The search covers 14 crystals that contain gallium, looking for a minimum direct gap of 0.73 eV with a tolerance of 0.10 eV. Each candidate is calculated separately with LDA in SIESTA. For each candidate, the volume per atom is known from earlier calculations and appears in the following table.

```
candidate          volume per atom (Å³)
AlGa2Sb2As (P3m1)                  26.2
GaInTeSe (P-6m2)                   28.9
GaBr3 (R-3c)                       24.4
Ga4Te2SeS (P3m1)                   25.7
AlGa3O6 (R3)                        9.2
AlGa2N3 (P3m1)                     10.8
Ga2SeS (R3m)                       21.9
AlGa3P4 (Cm)                       20.0
AlGaSe3 (Cm)                       21.9
AlGaIn2N4 (R3m)                    12.9
Ga2In2AsP3 (Pmm2)                  23.0
GaBN2 (P-6m2)                      12.1
AlGa5As2P4 (Cm)                    20.7
AlGa2Au3O6 (C2/m)                  11.4
```

Among crystals that contain gallium, a larger volume per atom mostly goes with a smaller minimum direct gap, according to earlier results. The search uses this trend to pick the next candidate.

1. First, AlGa3P4 is calculated, giving a minimum direct gap of 1.39 eV.
2. With the result above the target, the search moves to a larger volume per atom and takes GaBr3 (24.4 Å³), which gives 0.57 eV.
3. From a linear estimate, the target should correspond to a volume per atom of about 23.5 Å³. Next is Ga2In2AsP3, whose volume per atom of 23.0 Å³ is nearest to that, giving 0.71 eV.

This crystal meets the target of 0.73 eV, so the search ends after three runs.